Target: a bulk modulus of 169.24 GPa, within 5.00 GPa, among 9 crystals that contain tin. Candidates are computed one by one using PET-OMAD-S in UPET.

The volume per atom of each candidate is known from earlier calculations and listed below.

| candidate | structure | volume per atom (Å³) |
|---|---|---|
| ZnCuAgSnTe4 | Aem2 | 29.72 |
| Cu2AgSn | P2_1/m | 15.30 |
| Zr3SnO8 | R-3 | 11.44 |
| Si4SnC5 | R3m | 11.41 |
| GaIr2Sn | P-6m2 | 17.67 |
| Cd2Sn2AsP3 | C2 | 25.74 |
| Si3Ge2SnC2 | Pm | 15.72 |
| Zn2SiSnN4 | Pc | 11.78 |
| Ag3AuSn4 | P2/m | 22.49 |

Earlier results show that, for crystals that contain tin, the bulk modulus is mostly lower when the volume per atom is larger. This guides which candidate comes next. First up is Si4SnC5: 190.59 GPa. Above the target, hence Cu2AgSn next, whose volume per atom of 15.30 Å³ is larger. Result: 104.96 GPa. A linear estimate from the last two results points to a volume per atom near 12.38 Å³, so we take Zn2SiSnN4 (11.78 Å³), the nearest remaining, and get 166.02 GPa. That matches 169.24 GPa within tolerance, and this crystal is the one looked for, found after three runs.